This section looks for the isotropic strain that brings the volume per atom of KTaO3 (cubic perovskite) to 12.59 Å³ within 0.06 Å³. Each run is a PBE calculation in the unnamed plane-wave code. Calculations are limited to this set: -3, -2.4, -1.8, -1.2, -0.6 and 0 %.

We start at 0 % and get 13.04 Å³. A value that is too high has to be corrected, and because a stretched lattice has more volume per atom, the correction means going to −1.2 %. That run gives 12.57 Å³.

This is within the tolerance of the target, so the search stops here. For the record, interpolation between runs gives about −1.149 % for exactly 12.59 Å³.